## Selecting from films that contain oxygen by electron affinity

The search covers 9 films that contain oxygen and looks for an electron affinity of 6.43 eV ± 0.20 eV. Each candidate gets its own LDA calculation in VASP 6.6.1. The geometries are those relaxed beforehand with r2SCAN.

Earlier calculations give the band gap of each candidate:

| candidate | crystal structure | film | band gap (eV) |
|---|---|---|---|
| HfSnO4(100) | Cmmm | 13.5 Å | 1.4 |
| CaSO4(100) | Cmcm | 10.5 Å | 5.6 |
| YClO(100) | P4/nmm | 5.8 Å | 3.7 |
| Sr2ZrTiO6(100) | I4/m | 11.2 Å | 2.9 |
| ThGeO4(001) | I4_1/a | 5.7 Å | 3.7 |
| BSbO4(110) | I4_1/amd | 6.7 Å | 1.5 |
| NbCrO4(100) | I-4m2 | 7.7 Å | 0.2 |
| MgSb2O6(100) | P4_2/mnm | 4.7 Å | 1.8 |
| Y2Si2O7(010) | P2_1/c | 10.8 Å | 4.0 |

Earlier results for films that contain oxygen show a trend: as the band gap grows, the electron affinity mostly falls. This trend steers the choice of the next candidate.

The candidate CaSO4(100) goes first and gives 2.15 eV. That is too low, so the next candidate has a smaller band gap: BSbO4(110), at 1.5 eV. It gives 6.86 eV. By a straight line through the last two results, the target lies near a band gap of 1.9 eV. Closest among those left is MgSb2O6(100) with 1.8 eV, and it gives 6.59 eV. This crystal is the one the search looks for, and the search ends after three runs.